Target for W2Mo2Se7S (Pm): a volume per atom of 20.0 Å³, within 0.1 Å³. I change the biaxial strain in the (001) plane and calculate each setting with PET-OMat-S+D3(BJ) in UPET. Runs are possible at 0, +1.5, +3 and +4.5 % and at no other setting.

The first run, at 0 %, gives 19.6 Å³. So far the result is too low. I know that stretching a crystal usually gives it more volume, so the next setting to try was +3 %. It gave 20.5 Å³. The last two runs, joined by a straight line, point to about +1.3 %. The closest I can take is +1.5 %, which gives 20.0 Å³. That matches 20.0 Å³ within tolerance. Done.